# Selecting among crystals of three elements by formation energy

This section looks for one among 16 crystals of three elements with a formation energy of -2.4568 eV/atom, within 0.1000 eV/atom. Candidates are calculated one at a time with revPBE in SIESTA 5.4.2.

The candidates and their known values of mean atomic mass are shown below.

```
candidate  structure  mean atomic mass (u)
HfTiN2        P4/mmm                    64
ZrHf3O8        P-43m                    63
ZrCo2Si2      I4/mmm                    53
TiGeO4         F-43m                    31
Mn4ZnO8         C2/m                    32
HfP2S6          Fdd2                    48
Ta2NbC3          P-6                    82
Ti2GeO6         C222                    29
Zn6TeS5         P3m1                    57
Co9RhIr2       P-62m                    85
NaInO         P4/mmm                    51
LuGa3O6           R3                    48
ZnCuO2         F-43m                    40
HfTiO4         P-4m2                    48
Ta3Nb2C5         R3m                    79
LiBiO3           R-3                    53
```

The choice is guided by earlier results. For crystals of three elements, those with a higher mean atomic mass mostly show a higher formation energy.

TiGeO4 is the first candidate. Its formation energy is -2.1275 eV/atom. The value is too high. So the search moves to a lower mean atomic mass. The next candidate is Ti2GeO6 (29 u), which gives -2.4592 eV/atom. That matches the target. No further crystal needs to be checked.